Among 10 point defects in crystals that contain aluminium, one with a defect formation energy of 7.230 eV to within 0.300 eV was sought. Candidates were calculated one at a time with r2SCAN in the unnamed code. For reference, the table below lists the maximum shift of a host atom of all candidates, taken from earlier calculations.

| candidate | crystal structure | defect | max. shift of a host atom (Å) |
|---|---|---|---|
| GaAlSb2 | P3m1 | He interstitial, cell of 37 atoms | 0.0 |
| LaAl2Ge2 | P-3m1 | La vacancy, −1.5% biaxial strain in the (0001) plane, cell of 44 atoms | 0.1 |
| VAlCo2 | Heusler | V vacancy, cell of 31 atoms | 0.1 |
| ThAl8Fe4 | I4/mmm | Al vacancy (14-fold site), cell of 25 atoms | 0.1 |
| Ga3AlN4 | P3m1 | Al vacancy, cell of 31 atoms | 0.3 |
| Al2GaN3 | Cmc2_1 | Al-on-Ga antisite, cell of 48 atoms | 0.1 |
| Al | P6_3/mmc | H interstitial, cell of 49 atoms | 0.2 |
| AlGa3In4N8 | Cm | Ga vacancy (site 3 of 3), cell of 31 atoms | 0.4 |
| AlGaO3 | R-3 | O vacancy, cell of 39 atoms | 0.5 |
| Sr2AlGa3Au4 | P-4m2 | Ga-on-Au antisite (site 1 of 3), cell of 30 atoms | 0.1 |

Among point defects in crystals that contain aluminium, a larger maximum shift of a host atom has mostly gone with a higher defect formation energy in earlier results, and the choice of candidates follows this trend.

1. Calculation starts with the He interstitial in GaAlSb2, which gives 0.419 eV.
2. Since the value falls short, a candidate with a larger maximum shift of a host atom comes next. That is the Ga vacancy in AlGa3In4N8 (0.4 Å), which gives 7.393 eV.

This crystal is therefore the one sought, and the search ends here.